Exercise: which of 15 crystals of space group P4/mmm that contain oxygen has a density of 4.582 g/cm³, within 0.200 g/cm³? The density is calculated one candidate at a time with PBE in the unnamed code. The table lists the known mean atomic mass of every candidate.

| candidate | mean atomic mass (u) |
|---|---|
| Zn2SbO4 | 45.22 |
| WBO4 | 43.11 |
| Ca2Al2O | 30.02 |
| AsO | 45.46 |
| TaAl2O4 | 42.70 |
| Ti2NO | 31.43 |
| LiGaO4 | 23.44 |
| LiAl4O | 21.81 |
| LaSiO | 61.00 |
| MgSnO4 | 34.50 |
| Ca2SeO | 43.78 |
| SrHfO | 94.04 |
| CaHfO | 78.19 |
| GeSb3O2 | 78.32 |
| Cd2BiO2 | 93.16 |

Among crystals of space group P4/mmm that contain oxygen, a higher mean atomic mass mostly goes with a higher density, according to earlier results. The search uses this rule.

Start with Ca2SeO. The result is 3.455 g/cm³. The result falls short of the target. We therefore choose LaSiO, whose mean atomic mass is higher (61.00 u), and obtain 4.569 g/cm³. The search therefore ends with this crystal.